Calculations with LDA in VASP 6.6.1 are used to identify the biaxial strain in the (110) plane that brings the volume per atom of KLi2BN2 (I4/mmm) to 11.16 Å³, within 0.01 Å³. For this purpose, computations are limited to the values 0, +0.5, +1 and +1.5 %.

The first run, at 0 %, gives 10.98 Å³.

The result so far is too low. The relation that stretching a crystal usually gives it more volume determines the side on which the search continues, and the calculation at +1 % yields 11.16 Å³.

This agrees with the target within the tolerance, so no further calculation is required.